A search of crystals that contain oxygen for a given effective electron mass

We look for an effective electron mass of 0.91 mₑ, within 0.05 mₑ, among 12 crystals that contain oxygen. Each candidate gets its own vdW-DF-cx calculation in SIESTA 5.4.2. All structures come from an earlier relaxation with PBEsol.

The band gap of every candidate has been calculated before. These values appear in the table.

| candidate | structure | band gap (eV) |
|---|---|---|
| SiGeO4 | C2/m | 2.781 |
| Mg2TiO4 | Imma | 2.735 |
| Si2SnO6 | C2 | 3.391 |
| HfAl2SnO6 | R3 | 2.753 |
| MgZn2CdO4 | Amm2 | 0.791 |
| KBiO2 | P4mm | 0.788 |
| SnC2O6 | C2 | 2.704 |
| BaHf2PbO6 | Pmm2 | 3.490 |
| ZnCdW2O8 | P2 | 2.901 |
| BaTiO3 | cubic perovskite | 1.776 |
| AlInO3 | R3c | 2.437 |
| Al2SiSnO6 | R3 | 2.087 |

Earlier work on crystals that contain oxygen links band gap to effective electron mass. A larger band gap mostly comes with a larger effective electron mass. The choice of candidates follows this.

The first candidate is BaTiO3. Its effective electron mass comes out at 0.56 mₑ.

The result is below the target, so we pick a crystal with a larger band gap. This is AlInO3, with 2.437 eV. It yields 0.29 mₑ.

Contrary to the rule of thumb, AlInO3 moved the result away from the target. The band gap does not account for everything. More candidates follow. Since the result is too low, the next choice is BaHf2PbO6, with a larger band gap of 3.490 eV. The calculation gives 0.92 mₑ.

This crystal meets the target. No further candidates are needed.